## Candidates among crystals that contain indium for a required entropy at 298 K

To find which of 8 crystals that contain indium has an entropy at 298 K of 27.1 J/(K·mol of atoms) within 0.6 J/(K·mol of atoms), calculations with PET-OMAD-S in UPET were carried out candidate by candidate.

The candidates are listed below together with their volume per atom, as determined in earlier calculations.

| candidate | structure | volume per atom (Å³) |
|---|---|---|
| In4As3N | P-43m | 24.567 |
| GaInN2 | I-42d | 13.301 |
| In3P2N | I-4m2 | 21.692 |
| Sc3InO | Pm-3m | 16.925 |
| Sc3InC | Pm-3m | 18.252 |
| InTlTe2 | I4/mcm | 31.540 |
| Al3InSb4 | R3m | 30.395 |
| Ga2InSb3 | Imm2 | 30.438 |

The selection was guided by earlier results for crystals that contain indium, in which a larger volume per atom is mostly accompanied by a higher entropy at 298 K.

1. The first candidate is Al3InSb4, whose entropy at 298 K was calculated as 35.6 J/(K·mol of atoms).
2. The target having been exceeded, In4As3N was chosen for its smaller volume per atom of 24.567 Å³. Its calculation gave 35.5 J/(K·mol of atoms).
3. This result is too high, so a candidate with a smaller volume per atom was taken next: Sc3InC, with a volume per atom of 18.252 Å³. It gave 26.6 J/(K·mol of atoms).

Since the result corresponds to the target of 27.1 J/(K·mol of atoms), this crystal was taken as the one sought.